### Searching among crystals of space group I-4m2 for a crystal with a prescribed effective hole mass

Which of 12 crystals of space group I-4m2 has an effective hole mass of 3.86 mₑ, to within 0.10 mₑ? To answer this, the effective hole mass is calculated candidate by candidate with LDA, using GPAW.

Values of the minimum direct gap from earlier calculations are available for all candidates and are listed below.

| candidate | minimum direct gap (eV) |
|---|---|
| AlGa2As2P | 1.3 |
| YTaSi2O8 | 3.7 |
| YTaSiGeO8 | 3.8 |
| MgZn2Se3 | 1.6 |
| Al2GaAs3 | 1.3 |
| Al2GaSbAs2 | 1.0 |
| Al2BP3 | 0.8 |
| Al2GaP3 | 1.7 |
| AlGa2SbP2 | 0.6 |
| MgCd2Te2S | 1.1 |
| ZrSiO4 | 3.6 |
| HfGeO4 | 3.5 |

The choice of candidate follows a trend seen in earlier results for crystals of space group I-4m2: where the minimum direct gap is larger, the effective hole mass is mostly larger as well.

The calculation for ZrSiO4, the first candidate, yields 6.92 mₑ. The result is above the target, so we continue with Al2GaP3, a candidate with a smaller minimum direct gap (1.7 eV), and obtain 0.30 mₑ. The result is below the target, so we continue with HfGeO4, a candidate with a larger minimum direct gap (3.5 eV), and obtain 3.79 mₑ. The crystal therefore matches the target within the tolerance and is the one the search was looking for.